Sought: the share of Cd replaced by Be that gives CdSe (wurtzite) a gap between filled and empty levels of 1.44 eV ± 0.02 eV. Method: GLLB-SC. Program: GPAW 26.7.0. The crystal structures were relaxed beforehand with HSE06. Calculations are available only at 0, 5.56, 12.5 and 25 %.

Starting at 25 %, the value obtained is 1.82 eV. The value from the first run, taken at the outermost setting, was too high. This left one side of the range open, and 12.5 % was tried next, with the result 1.76 eV. The last step went in the right direction but not far enough. The next run, at 5.56 %, gives 1.59 eV. The value moved toward the target without reaching it, so the setting is taken further, to 0 %. Result: 1.45 eV. This meets the target within the tolerance. No further runs were made.